Using VASP with PBE, we calculate the elastic constant C11 of 12 crystals of four elements one at a time until one comes within 10 GPa of 108 GPa.

The mean nearest-neighbour distance of every candidate is already known from earlier calculations. The table below collects these values.

| candidate | structure | mean nearest-neighbour distance (Å) |
|---|---|---|
| Ba2MgWO6 | Fm-3m | 2.1619 |
| CsLi6BiO6 | R-3m | 2.0931 |
| B4Sb2AsP | P-42m | 2.0957 |
| Mg2TiSiO6 | R3 | 1.8719 |
| RbAlGeO4 | P6_3 | 1.9502 |
| Al2Ga3InP6 | P3m1 | 2.3925 |
| Zr2HfSnO8 | P-42m | 2.0749 |
| NbCr2MoN2 | P4mm | 2.0473 |
| Li2NbBiO6 | R-3 | 1.9880 |
| CsBa2AsCl2 | P-6m2 | 3.3821 |
| Zr2NiPtSn2 | R3m | 2.6818 |
| ZnCdSeS | R3m | 2.4398 |

Looking at earlier results for crystals of four elements, a larger mean nearest-neighbour distance usually comes with a lower elastic constant C11. The search makes use of this.

1. Our first calculation, for B4Sb2AsP, yields 224 GPa.
2. Too high, so a larger mean nearest-neighbour distance is called for. The next choice is ZnCdSeS, at 2.4398 Å, and it yields 88 GPa.
3. A linear estimate from the last two results points to a mean nearest-neighbour distance near 2.3892 Å. The nearest remaining candidate is Al2Ga3InP6, at 2.3925 Å, which yields 142 GPa.

The search ended without a match. Going by the results so far and the rule that guided the search, the wanted crystal should have a mean nearest-neighbour distance between 2.3925 Å and 2.4398 Å, but none of the untried candidates falls in that range. The closest result was that of ZnCdSeS, at 88 GPa.